**CrWGe2Te6 (single layer): finding the biaxial strain in its plane that gives the wanted mean nearest-neighbour distance**

At what biaxial strain in its plane does the mean nearest-neighbour distance of CrWGe2Te6 (single layer) come to 2.6429 Å within 0.0030 Å? I determined this with PET-OMat-S calculations in UPET 0.3.1. The available runs cover 0, +1.2, +2.4 and +4.8 % and nothing in between.

At 0 % the result is 2.6317 Å. With the value too low, I used what is known from physics: stretching a crystal usually moves its atoms apart. That pointed me to +1.2 %, and the run gave 2.6440 Å. That is close enough, so no further runs were needed. By interpolation between runs, the value would be exactly 2.6429 Å at about +1.09 %.